**Finding the biaxial strain in the (001) plane that gives Zr3HfO8 (Amm2) a target minimum direct gap**

Which biaxial strain in the (001) plane gives Zr3HfO8 (Amm2) a minimum direct gap of 4.10 eV, within 0.01 eV? We address this with PBE calculations in VASP. Calculations are available only at -0.75, 0, +0.75 and +1.5 %.

We begin with 0 %, which gives 4.20 eV. This value is too high. One run does not show the direction, so we try -0.75 %. It gives 4.25 eV. We draw a straight line through the last two results. It reaches the target at about +1.50 %. At +1.5 %, the nearest option, we obtain 3.95 eV. The values at 0 % and +1.5 % lie on either side of the target. A run at +0.75 % in between yields 4.11 eV. This agrees with the target within the tolerance, and the search ends.